At which biaxial strain in the (010) plane does the mean nearest-neighbour distance of ZrTiSi4 (F222) reach 2.62 Å, within 0.01 Å? Calculations with r2SCAN in GPAW 26.7.0 answer this. Calculations are available only at the following settings: -1.6, -0.8, 0, +0.8 and +1.6 %.

We begin at 0 % and obtain 2.60 Å.

The value so far is too low. Since stretching a crystal usually moves its atoms apart, the next setting lies on the side that corrects this, and it is +1.6 %. It gives 2.64 Å.

The last two runs, joined by a straight line, point to roughly +0.80 %. At +0.8 %, the nearest available setting, the result is 2.62 Å.

With this result inside the tolerance, the search is complete. It took three runs.